For BeSe (zinc blende), we are looking for the biaxial strain in the plane normal to [001] that gives a shortest interatomic distance of 2.242 Å within 0.001 Å. Each run is a PBE calculation in the unnamed plane-wave code. Only -2.97, -1.6, -1.21, -0.62 and 0 % are open to us as settings for the runs.

At -1.21 %, the starting point, the result is 2.231 Å.

So far the result is too low. Since stretching a crystal usually moves its atoms apart, we moved to -0.62 % next, and that gave 2.236 Å.

The linear estimate from the two most recent runs is about +0.09 %, so we went to the nearest available setting, 0 %. That gives 2.242 Å.

This is close enough to the target of 2.242 Å, and we stop after three runs.